The question is simple to state: what pressure gives Si5Ge (P3m1) a maximum zone-centre phonon frequency without LO shift of 511 cm⁻¹, to within 1 cm⁻¹? Calculations with PET-OMAD-S in UPET provide the answer. I can only run the calculation at the following settings: 0, 1, 2 and 3 GPa.

My first run is at 3 GPa. The result is 513 cm⁻¹.

My first run used a setting at the end of the range, and its value came out too high. Only settings on one side remain, so I try 2 GPa next, which gives 507 cm⁻¹.

Between the neighbouring settings 2 GPa and 3 GPa the result passes 511 cm⁻¹, but neither of them comes within the tolerance. Of the two, 3 GPa is closer, giving 513 cm⁻¹. If I draw a straight line between them, it meets the target at roughly 2.7 GPa.